# Selecting crystals that contain cadmium by minimum direct gap

This entry searches 11 crystals that contain cadmium for a minimum direct gap of 3.223 eV within 0.090 eV. Each candidate is calculated in turn with PBE+D3 in Quantum ESPRESSO 7.5. Before these calculations, all structures had been relaxed with PBE.

Candidates listed with their known mean atomic mass:

```json
[
  {"candidate": "Li2ZnCdP2", "structure": "P-4m2", "mean atomic mass (u)": 42.3},
  {"candidate": "K3Cd2Cl7", "structure": "I4/mmm", "mean atomic mass (u)": 49.2},
  {"candidate": "CdSO4", "structure": "Pmn2_1", "mean atomic mass (u)": 34.7},
  {"candidate": "CdS", "structure": "R3m", "mean atomic mass (u)": 72.2},
  {"candidate": "Cd2As2O7", "structure": "C2/m", "mean atomic mass (u)": 44.2},
  {"candidate": "CdS", "structure": "zinc blende", "mean atomic mass (u)": 72.2},
  {"candidate": "Zn4CdSe5", "structure": "I-4m2", "mean atomic mass (u)": 76.9},
  {"candidate": "CdTe", "structure": "zinc blende", "mean atomic mass (u)": 120.0},
  {"candidate": "CdTe", "structure": "wurtzite", "mean atomic mass (u)": 120.0},
  {"candidate": "MgCd2SnO4", "structure": "P4mm", "mean atomic mass (u)": 54.0},
  {"candidate": "CdS", "structure": "wurtzite", "mean atomic mass (u)": 72.2}
]
```

In earlier results for crystals that contain cadmium, those whose mean atomic mass is higher mostly have a smaller minimum direct gap. The selection follows this rule, restricted to crystals that contain cadmium.

The search begins with Zn4CdSe5, whose minimum direct gap comes out at 0.917 eV. This is too low, so a crystal with a lower mean atomic mass is next: CdSO4, with 34.7 u. It gives 3.238 eV. This crystal is the one sought, and the search ends after two runs.